The question is which of 10 crystals of space group Pm has a formation energy of −0.98 eV/atom, within 0.09 eV/atom. The formation energy is calculated with PBEsol in VASP, one candidate after the other. The table lists the volume per atom of each candidate from earlier calculations.

```
candidate,volume per atom (Å³)
Zr4As5P3,17.7
ZrCrO5,12.2
Na2Sb2TeSe3,26.7
LaLu4Y3O12,13.6
Mg2ZnCdS4,22.2
Hg4Se3S,28.1
Co3PtSiGe3,13.2
Pd4SiGe3,15.5
CuAg4AuSn4,20.7
GaIn2TlSb4,33.5
```

The search relies on a rule for crystals of space group Pm. From earlier results, those with a larger volume per atom mostly show a higher formation energy. Candidate 1 is LaLu4Y3O12, with a result of −3.58 eV/atom. The result is below the target. Next is Hg4Se3S, whose volume per atom is larger, at 28.1 Å³. It gives −0.18 eV/atom. A linear estimate from the last two results gives a volume per atom of about 24.7 Å³. The closest remaining candidate is Na2Sb2TeSe3, at 26.7 Å³. The result is −0.57 eV/atom. The result is above the target. Next is Mg2ZnCdS4, whose volume per atom is smaller, at 22.2 Å³. It gives −1.05 eV/atom. This crystal meets the target of −0.98 eV/atom. The search ends here.